Among 10 crystals of space group Pm, we look for one with a band gap of 2.418 eV ± 0.100 eV. Candidates are calculated one by one with PBE0@PBE in GPAW 26.7.0. Relaxation of the structures was done first, with r2SCAN.

Known beforehand is the mean atomic mass of every candidate:

```
candidate,mean atomic mass (u)
Y2Tl2S3O,87
Si3Ge3N8,30
Al3GaP4,34
Zn3Cd3Te4S2,92
Ge2Sn6Te2Se5S,96
Ga3In2B3N8,36
ZrSiGe2O8,33
MgZnCd2Te4,103
Si2GeSn3N8,43
CsRbGe2Br6,84
```

Since earlier results for crystals of space group Pm mostly pair a higher mean atomic mass with a smaller band gap, the search is guided by the mean atomic mass.

1. The first candidate is Al3GaP4. Its band gap comes out as 3.051 eV.
2. To lower the result, the next crystal has a higher mean atomic mass: Si2GeSn3N8, 43 u, giving 3.245 eV.
3. Si2GeSn3N8 moved the result away from the target, against the rule of thumb. So mean atomic mass is not all that counts. The search continues. To lower the result, the next crystal has a higher mean atomic mass: CsRbGe2Br6, 84 u, giving 4.785 eV.
4. Here the rule of thumb fails: CsRbGe2Br6 moved the result away from the target. Mean atomic mass is not the whole story. The search goes on. Since the value is too high, the next candidate has a higher mean atomic mass: MgZnCd2Te4, with 103 u. Result: 2.461 eV.

This matches the target of 2.418 eV, so this crystal is the one sought. The search ends after four runs.